Identification of a crystal with a specified band gap among films that contain cadmium

This section describes a search among 12 films that contain cadmium for a band gap of 1.8 eV, with a tolerance of 0.1 eV. Calculations are performed with PBE in GPAW, one candidate at a time. For each candidate, the mean nearest-neighbour distance obtained in earlier calculations is shown below.

```
candidate          crystal structure                    film  mean nearest-neighbour distance (Å)
CdAu3(111)                Cu3Au type                   4.9 Å                                2.958
CdHgTeSe(11-20)                  R3m                   4.6 Å                                2.663
Cd3SeS2(11-20)                  P3m1                   4.3 Å                                2.498
In3Cd(0001)                 P6_3/mmc                   5.4 Å                                3.293
Cd2TeS(11-20)                      –  8 Å, Te at the surface                                2.597
CdP2(010)                     Pna2_1                   8.2 Å                                2.335
MgCdSe2(11-20)                  P3m1                   4.3 Å                                2.544
Cd5Te2Se3(100)                  Imm2                   6.8 Å                                2.668
Cd3Te2Se(010)                   Imm2                   6.9 Å                                2.718
CdAs(001)                       Pbca                   8.2 Å                                2.569
Zn2CdSeS2(100)                  Imm2                   4.0 Å                                2.323
Be2Cd2TeS3(11-20)               P3m1                   5.9 Å                                2.271
```

The choice of candidates is guided by earlier results for films that contain cadmium, in which a larger mean nearest-neighbour distance mostly goes with a smaller band gap.

As the first candidate, Cd5Te2Se3(100) is calculated, and its band gap comes out as 1.4 eV. This result is below the target, so a crystal with a smaller mean nearest-neighbour distance is taken next: MgCdSe2(11-20), whose mean nearest-neighbour distance is 2.544 Å. It gives 2.6 eV. A linear estimate from the last two results places the target near a mean nearest-neighbour distance of 2.627 Å. The closest remaining candidate is Cd2TeS(11-20), at 2.597 Å, which yields 1.8 eV. This is within the tolerance around the target of 1.8 eV, so this crystal is the one sought. The search is ended after three runs.